Screening crystals of three elements for a set minimum direct gap

We have 12 crystals of three elements and want one with a minimum direct gap of 7.1 eV, give or take 0.1 eV. Each candidate gets its own PBEsol+D3(BJ) calculation in GPAW 26.7.0. The structures come from an earlier relaxation with r2SCAN. The mean atomic mass of every candidate is already known, as the table below lists.

```
candidate  structure  mean atomic mass (u)
NaMgF3          Pnma                  20.9
Al4GaP5          I-4                  33.3
MgBeSe2         P3m1                  47.8
Al6AsP5           Cm                  32.6
Na2Zn2O3      P2_1/c                  32.1
SnSiO4       P-42_1m                  35.1
NaSbS2          C2/m                  52.2
AlAgO2          R-3m                  41.7
SrMg2As2       P-3m1                  57.2
K5CuS3         P-62m                  39.5
Mg3ZnO4        P-6m2                  25.3
ZnBeO2         I-42d                  26.6
```

Earlier data on crystals of three elements suggest that the mean atomic mass and the minimum direct gap move apart: a higher mean atomic mass mostly comes with a smaller minimum direct gap. The choice of candidates follows this.

First up is MgBeSe2, yielding 2.5 eV. Since the value lies below the target, we choose Mg3ZnO4 for its lower mean atomic mass, 25.3 u. Its result is 2.7 eV. To raise the value, we try NaMgF3, with a mean atomic mass of 20.9 u, which is lower. It returns 7.1 eV. This is the crystal the search is after, found after three runs.